Which biaxial strain in the (0001) plane gives Cs2TiF6 (P-3m1) a volume per atom of 17.9 Å³, within 0.1 Å³? Runs with PBEsol in Quantum ESPRESSO 7.5 settle it. Runs can be done only at -1.5, -0.75, 0, +0.75 and +1.5 %.

At 0 %, the first result is 18.2 Å³. The current result is too high. Because stretching a crystal usually gives it more volume, the step goes to -1.5 %. It gives 17.9 Å³. That meets the target 17.9 Å³ within the tolerance. Search complete after two runs.